## Selecting among films that contain tellurium by work function

For 12 films that contain tellurium, the work function is calculated with PBEsol in the unnamed code, candidate by candidate, until one reaches 4.167 eV within 0.070 eV.

Values of the mean nearest-neighbour distance, known from earlier calculations, are available for every candidate:

| candidate | crystal structure | film | mean nearest-neighbour distance (Å) |
|---|---|---|---|
| Cu3SbTe4(100) | I-42m | 9.0 Å | 2.536 |
| In4Te3(10-11) | R-3m | 7.4 Å | 2.973 |
| La2BiTe(101) | I4_1/amd | 11.6 Å | 3.136 |
| SnTeSe(11-20) | P3m1 | 6.2 Å | 2.690 |
| Tl2HgSiTe4(001) | I-42m | 17.5 Å | 2.797 |
| ThBaTe4(110) | C2/m | 17.1 Å | 3.092 |
| YbTe(001) | rock salt | 15.6 Å | 3.042 |
| FeCoTe2(100) | Imm2 | 5.9 Å | 2.432 |
| Pd3PtTe4(10-10) | P-3m1 | 3.6 Å | 2.693 |
| PdTe2(111) | Pa-3 | 11.4 Å | 2.657 |
| Mn3Te2Se4(001) | – | 9 Å, Te at the surface | 2.455 |
| Ba3Ca2Mo15Te15(0001) | – | 11 Å, Ca at the surface | 2.777 |

In films that contain tellurium, the work function is mostly smaller when the mean nearest-neighbour distance is larger, as earlier results show. The search uses this trend to pick candidates.

Calculation of YbTe(001) comes first and gives 3.193 eV. With the value too low, SnTeSe(11-20) follows, with a smaller mean nearest-neighbour distance of 2.690 Å. It yields 4.973 eV. The linear estimate from the last two results is a mean nearest-neighbour distance of about 2.849 Å. The closest remaining candidate is Tl2HgSiTe4(001), with 2.797 Å. It gives 5.092 eV. For Tl2HgSiTe4(001), the result moved the wrong way. The mean nearest-neighbour distance is therefore not the only factor, and the search continues. Since the value is above the target, a crystal with a larger mean nearest-neighbour distance is chosen next. This is In4Te3(10-11), at 2.973 Å, and it gives 4.179 eV. This crystal is the one that was looked for, and the search ends after four runs.